At what biaxial strain in the (001) plane does the mean nearest-neighbour distance of ScAlN2 (P-4m2) reach 1.9871 Å, within 0.0008 Å? Calculations with PBE in VASP 6.6.1 answer this question. The settings open to calculation are -1, 0, +1 and +2 %.

A first calculation at 0 % gives 1.9816 Å.

The value so far is too low. It is known that stretching a crystal usually moves its atoms apart. The next setting is therefore +1 %, on the side this points to. It gives 1.9871 Å.

This lies within the tolerance. The search ends here.